# The mean nearest-neighbour distance of Al4Ga3As5P2 (Cm) as a function of biaxial strain in the (010) plane

My aim in this section is to find the biaxial strain in the (010) plane at which Al4Ga3As5P2 (Cm) attains a mean nearest-neighbour distance of 2.384 Å, to within 0.002 Å. The calculations were done with PBEsol, using VASP 6.6.1. Calculations are available only at the following settings: -3, -2, -1 and 0 %.

I started the search at 0 %, where the value comes out as 2.411 Å. The search has so far produced a value that is too high. As stretching a crystal usually moves its atoms apart, the setting to try next is -2 %. Its result is 2.385 Å. That is close enough to 2.384 Å, and the search is complete.